The biaxial strain in the (0001) plane is to be found at which Si4Sn (R3m) has a volume per atom of 23.740 Å³, within 0.040 Å³. Calculations are done with MACE-MPA-0 in MACE. Only the settings -0.75, 0, +0.75 and +1.5 % can be used for runs.

At 0 %, the first result is 23.278 Å³.

The value so far is too low. Since stretching a crystal usually gives it more volume, +1.5 % was run next. It gave 23.756 Å³.

The target is reached within the tolerance, and the search is stopped.